For InSiTe3 (single layer), the aim is to locate the biaxial strain in its plane at which the effective hole mass equals 0.355 mₑ within 0.006 mₑ. The runs below were done with PBEsol in VASP. For this question the available runs cover -3, 0, +1.5 and +3 % only.

Starting at 0 %, the calculation gives 0.302 mₑ.

That falls short of the target, but one run alone does not reveal the direction to take. A second run at +1.5 % yields 0.327 mₑ.

A linear estimate from the last two results puts the target near +3.2 %, so the next run is at +3 %, the closest setting available, and gives 0.355 mₑ.

This meets the target of 0.355 mₑ within the tolerance, and the search is complete.

The runs described above are listed in the table below in the order in which they were made.

```
strain (%),hole mass (mₑ)
0,0.302
1.5,0.327
3,0.355
```